Electron affinity across sheets that contain sulfur: searching for a target value

We have 10 sheets that contain sulfur and want the one whose electron affinity is 3.1 eV, give or take 0.1 eV. Each candidate is calculated separately with r2SCAN in VASP 6.6.1.

Earlier calculations give the following band gaps for the candidates:

| candidate | band gap (eV) |
|---|---|
| Zr2TeSeS2 | 0.3 |
| HfPtS4 | 1.2 |
| Tl2S | 1.7 |
| ZrS3 | 1.5 |
| HfSn3Se2S6 | 0.8 |
| Pb8Se5S3 | 1.8 |
| Mo2TeSe2S | 1.5 |
| Zr4SeS7 | 1.4 |
| Pt3Se4S2 | 1.6 |
| TiS3 | 0.5 |

For sheets that contain sulfur, previous results suggest that the band gap and the electron affinity tend to move in opposite directions. So a candidate with a larger band gap is likely to have a smaller electron affinity.

I started with Zr2TeSeS2, which gives 5.3 eV.

The result is above the target, so I moved to a crystal with a larger band gap, namely ZrS3 (1.5 eV). That gives 4.8 eV.

Too high. A larger band gap should help, so Pb8Se5S3 is next, with a band gap of 1.8 eV, and it gives 2.8 eV.

Fitting a straight line to the last two results gives a band gap of about 1.8 eV. The remaining candidate closest to that is Tl2S (1.7 eV), and it comes out at 3.1 eV.

So this crystal is the one, found after four runs.